Target: a density of states near the Fermi level of 1.906 states/eV per atom (within 0.005 states/eV per atom) for Y (hcp). The pressure is varied and each setting is calculated with PBEsol in VASP. The answer is limited to the computed settings, which are 0, 1, 2 and 4 GPa.

At 0 GPa, the starting point, the result is 1.943 states/eV per atom.

Because the first run, at the end of the range, gave too high a value, all remaining candidates lie on one side. The next is 2 GPa, with a result of 1.904 states/eV per atom. With this run the target of 1.906 states/eV per atom is reached within the tolerance, after two runs in all.